### Finding the pressure that gives LiF (rock salt) a target density

We search for the pressure at which the density of LiF (rock salt) reaches 3.00 g/cm³ within 0.03 g/cm³, computing each run with PBE in the unnamed plane-wave code. The setup permits runs at -2, -1, 0, 0.9, 2.1, 4.5, 15 and 22.5 GPa. No intermediate or further settings enter the calculation.

At 0 GPa, the first calculation yields 2.56 g/cm³. The current value is too low. Since pressure raises the density, the search moves to 2.1 GPa, which gives 2.64 g/cm³. A linear estimate from the last two runs places the target near 11.55 GPa. We run at 15 GPa, the closest setting available, and obtain 3.00 g/cm³. That meets the tolerance, so no further run is needed.